# Tuning the volume per atom of Ge4PbO9 (C2) by strain along [100] under uniaxial stress

Calculations with PET-MAD-S 1.6 in UPET 0.3.1 serve to establish the strain along [100] under uniaxial stress at which Ge4PbO9 (C2) attains a volume per atom of 12.96 Å³, within 0.01 Å³. The available runs are restricted to the settings 0, +1.2, +2.4 and +3.6 %.

At 0 %, the first run yields 12.75 Å³.

As the current value is too low and stretching a crystal usually gives it more volume, the search moves to +2.4 %. The result there is 12.89 Å³.

A linear estimate from the last two runs places the target near +3.6 %. The closest setting available, +3.6 %, yields 12.96 Å³.

This meets the target within the tolerance, and the search is concluded.